Runs with AM05 in VASP 6.6.1 are used to locate the biaxial strain in the (110) plane at which the band gap of AlAgTe2 (I-42d) equals 1.060 eV, within 0.006 eV. Settings that can be run are limited to -1.6, -0.8, 0, +0.8 and +1.6 %.

Run 1, at 0 %, gives 1.127 eV. The value is above the target, and the direction is not yet known. Second run at +1.6 % gives 1.062 eV. That meets the target 1.060 eV within tolerance. Search stopped after two runs.